## Finding the strain along [001] under uniaxial stress that gives Na2In2GeS6 (Cc) a chosen transverse strain

Task: find the strain along [001] under uniaxial stress at which Na2In2GeS6 (Cc) has a transverse strain of -0.422 %, give or take 0.040 %. Each run uses PBEsol in GPAW 26.7.0. The available settings are -1.6, -0.8, +0.8 and +1.6 %. No others can be run.

Run one, at +0.8 %, returns -0.212 %. The result so far is too high. Physics gives a guide here: a crystal that is stretched in one direction usually shrinks across it. Following it, we choose +1.6 % and obtain -0.419 %. That is close enough to -0.422 %. The search stops after two runs.